**Identification of a crystal of prescribed density among crystals of space group Amm2**

Calculations with revTPSS in VASP 6.6.1 were performed for one candidate at a time, in order to identify among 9 crystals of space group Amm2 one whose density is 15.54 g/cm³, within 0.30 g/cm³.

The candidates are listed below together with their known mean atomic mass.

```
candidate,mean atomic mass (u)
B4BiP3,43.14
Al4AsP3,34.47
B4SbP3,32.24
B4AsP3,26.39
BaCaTi2O6,36.91
BaZr2PbO6,62.30
Cu5AuSn2,94.02
IrRu4W,130.06
KHf2TiO6,53.99
```

The selection was guided by earlier results for crystals of space group Amm2, in which a higher mean atomic mass is mostly accompanied by a higher density.

The first candidate is BaCaTi2O6, whose density was calculated as 4.98 g/cm³. As the value fell short of the target, IrRu4W, whose mean atomic mass is higher at 130.06 u, was calculated next and gave 15.68 g/cm³. This crystal is thus the one that was looked for, and no further candidates were calculated.